We want to know the pressure for which the change in volume per atom of CdS (wurtzite) comes to -6.0 % within 0.3 %. Calculations with PBEsol, carried out in VASP, will tell us. You are limited to the settings 1.5, 3, 4.5 and 6 GPa, and no runs can be made at values in between.

At 6 GPa, where we start, the calculation gives -7.8 %. Run one took an extreme setting and fell short. Settings on one side are all that is left. Trying 4.5 GPa gives -6.1 %. The value -6.1 % at 4.5 GPa meets the target, so we stop here, having made two runs.